Selecting a crystal by bulk modulus among crystals that contain gallium

We seek, among 12 crystals that contain gallium, one whose bulk modulus is 187.82 GPa within 5.00 GPa, calculating the bulk modulus of one candidate at a time with PBEsol in the unnamed plane-wave code. Values of mean nearest-neighbour distance from earlier calculations are as follows.

```
candidate       structure  mean nearest-neighbour distance (Å)
Sc3GaAs4             P3m1                                2.599
GaIn2P3              Imm2                                2.420
Ga6Sb2AsP3             Pm                                2.414
AlGa2InBiSbAs2         Pm                                2.535
Ga2InSb3             Imm2                                2.672
Ga3In2Sb5             R3m                                2.681
AlGa2Au3O6           C2/m                                1.977
GaSb            rock salt                                2.849
GaInAsP              Pmm2                                2.472
GaBAs2               P3m1                                2.197
Ga4SiSnO10           Amm2                                1.870
GaIn3Sb3N            Pmm2                                2.536
```

Earlier results for crystals that contain gallium show that those with a larger mean nearest-neighbour distance mostly have a lower bulk modulus. This guides the choice among the candidates.

First candidate: AlGa2InBiSbAs2, with a bulk modulus of 53.71 GPa.

Too low. Next candidate, smaller in mean nearest-neighbour distance: Ga4SiSnO10 (1.870 Å), with 188.29 GPa.

The target is 187.82 GPa, and this crystal meets it. Total: two runs.